## Which of the crystals of space group I-4m2 meets the minimum direct gap requirement

Goal: pick, from 14 crystals of space group I-4m2, a crystal with a minimum direct gap of 1.0 eV within 0.1 eV. The minimum direct gap comes from revTPSS runs in VASP, one candidate at a time. We relax all structures with r2SCAN before these calculations.

The mean atomic mass is known beforehand for each candidate:

| candidate | mean atomic mass (u) |
|---|---|
| NbAlSiGeO8 | 29.0 |
| Mg5Se2S3 | 37.6 |
| YNbSiGeO8 | 34.2 |
| Ga3SbAs2 | 80.1 |
| ScNbSiGeO8 | 30.5 |
| LuSc2AlN4 | 43.5 |
| YNbO4 | 41.0 |
| AlIn2SbP2 | 73.4 |
| Sc2AlInN4 | 36.0 |
| Zn5Se2S3 | 58.1 |
| Zn5TeSe4 | 77.0 |
| Al3SbAs2 | 58.8 |
| NbAlO4 | 30.6 |
| AlIn2SbAs2 | 88.0 |

Among crystals of space group I-4m2, those with a higher mean atomic mass mostly have a smaller minimum direct gap, according to earlier results. We use this to choose the next candidate.

We start with Ga3SbAs2, which gives 0.2 eV. The value undershoots, so we select Al3SbAs2, whose mean atomic mass of 58.8 u is lower. This gives 1.3 eV. The result exceeds the target. We move to a higher mean atomic mass and take AlIn2SbP2 (73.4 u), which yields 0.5 eV. The search ends without a match. The results so far and the search rule put the wanted crystal at a mean atomic mass between 58.8 u and 73.4 u, but no untried candidate falls in that range. The closest result belongs to Al3SbAs2, at 1.3 eV.